The question considered here is which biaxial strain in the (0001) plane gives ZrOs2 (P6_3/mmc) a density of 15.364 g/cm³, to within 0.040 g/cm³. It is answered with PET-MAD-S 1.6 calculations carried out in UPET 0.3.1. The set of settings at which calculations were possible is limited to -2.4, -1.2, 0, +1.2 and +2.4 %.

The starting point is -2.4 %, for which the calculation returns 16.026 g/cm³. Given that the present result is too high, and given that stretching a crystal usually lowers its density, the appropriate next setting is -1.2 %. It gives 15.808 g/cm³. On a linear estimate from the last two points, the target should be reached at roughly +1.2 %. At +1.2 %, the nearest setting available, the calculation gives 15.368 g/cm³. Since this agrees with the target of 15.364 g/cm³ to within the tolerance, the search concludes after three runs.